## Finding the biaxial strain in the (001) plane that gives Fe3CoNi4Pd4 (Pmm2) a chosen density

The task is to find the biaxial strain in the (001) plane at which Fe3CoNi4Pd4 (Pmm2) has a density of 10.248 g/cm³, within 0.010 g/cm³. The calculations use PBEsol in the unnamed plane-wave code. The available settings are limited to -1.6, -0.8, 0, +0.8 and +1.6 %.

The search starts at 0 %. The result is 10.088 g/cm³. So far the value is too low. It is known that stretching a crystal usually lowers its density. This points to -0.8 % as the next setting. The result is 10.167 g/cm³. A linear estimate from the last two runs puts the target at about -1.62 %. The closest setting on offer is -1.6 %. It gives 10.244 g/cm³. This is within the tolerance. The search ends.